Target: minimum direct gap of Zn3HgS4 (Pm) equal to 1.011 eV (tolerance 0.020 eV). Varied: biaxial strain in the (010) plane. Method: PBEsol, GPAW 26.7.0. Calculations are available only at 0, +1, +2 and +3 %.

Starting value: 0.909 eV at +2 %. Too low. To find the direction, the next run is made at +1 %, giving 1.013 eV. This is within the tolerance, and the search ends.